Among 8 crystals of the CsCl type, one with a linear thermal expansion coefficient at 300 K of 11 ×10⁻⁶/K, to within 1 ×10⁻⁶/K, is sought. Each candidate is calculated in turn with LDA in VASP 6.6.1.

Below is the bulk modulus of each candidate, taken from earlier calculations.

| candidate | bulk modulus (GPa) |
|---|---|
| AlRh | 225.18 |
| BePd | 206.86 |
| YRh | 131.51 |
| MgTl | 44.21 |
| CaPd | 71.39 |
| MgPd | 117.35 |
| AlCo | 207.53 |
| MgHg | 63.44 |

For crystals of the CsCl type, earlier results link the bulk modulus to the linear thermal expansion coefficient at 300 K: where the bulk modulus is higher, the linear thermal expansion coefficient at 300 K is mostly smaller. The choice of candidates follows this. The search starts with MgTl, which gives 28 ×10⁻⁶/K. Since the value is above the target, BePd is chosen for its higher bulk modulus of 206.86 GPa. Its result is 10 ×10⁻⁶/K. This is the crystal sought. The search took two runs.